The task is to find out at which share of Ge replaced by C the lattice parameter b of Si3Ge2 (Cm) equals 3.2766 Å, within 0.0300 Å, using calculations with SevenNet-0 in SevenNet. We can only run the calculations at the following settings: 0, 25, 50 and 75 %. Values in between are not available.

At 50 %, the first calculation gives 3.4475 Å. Since the value is too high and we do not yet know which way to go, we add a run at 0 %, which gives 3.9251 Å. A straight line through the last two runs reaches the target at about 68 %. The nearest setting available is 75 %, and it gives 3.2581 Å. Good, that lies within the tolerance of the target value. The search ends here.